The target is an elastic constant C33 of 123.7 GPa, with a tolerance of 10.0 GPa. The candidates are 14 crystals of four elements. The elastic constant C33 comes from SevenNet-0 calculations in SevenNet, one crystal at a time. Below is the volume per atom for every candidate. These values were calculated earlier.

| candidate | structure | volume per atom (Å³) |
|---|---|---|
| Fe2RuBiO6 | R3 | 12.090 |
| TaAl5CuMo | P4/mmm | 15.253 |
| MgPbSeS | P-6m2 | 23.920 |
| LiMn6In3Sb3 | P-6m2 | 17.787 |
| B8AsP3N4 | R3m | 8.901 |
| Sr2ZrTaO6 | P4/mmm | 14.139 |
| ScAlAg2O4 | P-3m1 | 12.806 |
| La2LuY3O9 | P3m1 | 14.575 |
| NbMoSiC | P-6m2 | 13.562 |
| Hf4TiCN4 | R3m | 11.401 |
| Ca2ZnCl2O2 | I4/mmm | 16.794 |
| CaSc2CO2 | I4/mmm | 15.323 |
| CsLaSn2O6 | P4/mmm | 14.346 |
| Cd2SiGeO6 | R3 | 11.279 |

For crystals of four elements, the elastic constant C33 mostly falls as the volume per atom rises. Earlier results show this. The choice of the next candidate follows it.

The search starts with Hf4TiCN4. The result is 370.4 GPa. The result is above the target. The next candidate should have a larger volume per atom. LiMn6In3Sb3, at 17.787 Å³, gives 139.6 GPa. This is too high. A crystal with a larger volume per atom is next: MgPbSeS, with 23.920 Å³. It gives 124.3 GPa. This crystal is the one sought. The search ends.